Exercise: adjusting the biaxial strain in the (001) plane to set the mean nearest-neighbour distance of Cu2GeSe3 (Imm2)

The task is to find the biaxial strain in the (001) plane at which Cu2GeSe3 (Imm2) has a mean nearest-neighbour distance of 2.3837 Å, within 0.0006 Å. The calculations are carried out with PET-MAD-S 1.6 in UPET 0.3.1. The runs are restricted to -1, -0.5, 0, +0.5 and +1 %, and no other settings can be used.

We start at 0 %, which gives 2.3853 Å. The current value is too high, and stretching a crystal usually moves its atoms apart. This points towards -1 %, where the result is 2.3796 Å. A straight line through the last two runs reaches the target at about -0.28 %. The nearest available setting is -0.5 %, which gives 2.3824 Å. No available setting meets the target. The results for the neighbouring settings -0.5 % and 0 % bracket 2.3837 Å, yet both lie outside the tolerance. The best we can do is -0.5 %, which gives 2.3824 Å, and linear interpolation puts the target at roughly -0.28 %.

The following table gathers the runs described above, listed in the order they were done.

\begin{tabular}{lr}
\hline
strain (\%) & mean nearest-neighbour distance (Å) \\
\hline
0 & 2.3853 \\
-1 & 2.3796 \\
-0.5 & 2.3824 \\
\hline
\end{tabular}